Using PET-MAD-S 1.6 in UPET 0.3.1, we will calculate the maximum zone-centre phonon frequency without LO shift of 16 crystals of four elements one by one until we find one at 170.9 cm⁻¹, allowing a deviation of 20.0 cm⁻¹.

From earlier calculations we already know the bulk modulus of each candidate. The table lists them.

```
candidate,bulk modulus (GPa)
Ge4Sn3Te6Se (Cm),27.8
Mg2Zn3CdTe6 (P3m1),40.3
NbVSiC (R3m),193.6
Al2GaInSb4 (P3m1),48.4
TaWMo2As6 (Cm),97.9
Zr2TiNbN4 (P-6m2),239.7
Zn3CdSeS3 (Pm),67.0
Cu2AuAsSe4 (P-42m),65.3
Al4Cu4Se7S (Imm2),69.3
Cd6Te3Se2S (C2/m),58.6
Al3Ga2As3N2 (R3m),94.8
Ti2MoCN2 (I4/mmm),273.4
Be2AlCuS4 (I-42m),88.4
Si4GeSnN8 (Pm),210.2
CaZn2SbP (P3m1),57.3
Nb3Mo3C2N4 (P-3m1),278.9
```

Since earlier results for crystals of four elements show that a higher bulk modulus mostly comes with a higher maximum zone-centre phonon frequency without LO shift, the bulk modulus gives us a hint about where to look. We begin with Mg2Zn3CdTe6. Its calculated maximum zone-centre phonon frequency without LO shift is 294.6 cm⁻¹. The value lies above the target. A crystal with a lower bulk modulus is therefore next: Ge4Sn3Te6Se, whose bulk modulus is 27.8 GPa. It gives 179.2 cm⁻¹. That value is close enough to the target of 170.9 cm⁻¹, and this crystal is the one the search was after. It took two runs.